Searching crystals that contain sodium for a target band gap

The search asks which of 12 crystals that contain sodium has a band gap of 1.026 eV, within 0.200 eV. The band gap is calculated with PBEsol in VASP 6.6.1, one candidate at a time. The following table lists the candidates together with their formation energy, which earlier calculations had already provided.

<table>
<tr><th>candidate</th><th>structure</th><th>formation energy (eV/atom)</th></tr>
<tr><td>NaBiTe2</td><td>P4/mmm</td><td>-0.4047</td></tr>
<tr><td>Na3Li2F5</td><td>I4/mmm</td><td>-2.7752</td></tr>
<tr><td>Na2BiSbO4</td><td>C2</td><td>-1.5017</td></tr>
<tr><td>Na2ScInF6</td><td>Fm-3m</td><td>-2.8133</td></tr>
<tr><td>Na2AlBSe4</td><td>I-4</td><td>-0.7380</td></tr>
<tr><td>NaLiAu2Ge2</td><td>Imm2</td><td>-0.3292</td></tr>
<tr><td>Na3LuF6</td><td>P2_1/c</td><td>-3.2502</td></tr>
<tr><td>Na2ZnSnSe3S</td><td>Cm</td><td>-0.7150</td></tr>
<tr><td>BaNa3Sr2P3</td><td>Amm2</td><td>-0.7999</td></tr>
<tr><td>Na2Zn2S3</td><td>P2_1/c</td><td>-0.9006</td></tr>
<tr><td>KNaPdH4</td><td>I-4m2</td><td>-0.2689</td></tr>
<tr><td>NaGdSeS</td><td>R3m</td><td>-1.7824</td></tr>
</table>

Among crystals that contain sodium, earlier results indicate that a higher formation energy mostly goes with a smaller band gap, so the search was steered by the formation energy of each candidate.

For NaBiTe2, the first crystal tried, the result is 0.000 eV. Since the value lies below the target, the search moves to a lower formation energy and takes Na2Zn2S3 (-0.9006 eV/atom), which yields 2.054 eV. Drawing a straight line through the two most recent results places the target near a formation energy of -0.6524 eV/atom. The nearest remaining candidate is Na2ZnSnSe3S (-0.7150 eV/atom), which yields 0.234 eV. From a straight line through the previous two points, the target should correspond to a formation energy of about -0.7958 eV/atom. The candidate nearest to this is BaNa3Sr2P3, with -0.7999 eV/atom, which gives 1.153 eV. With this the search ended, since this crystal meets the target of 1.026 eV, after four runs in total.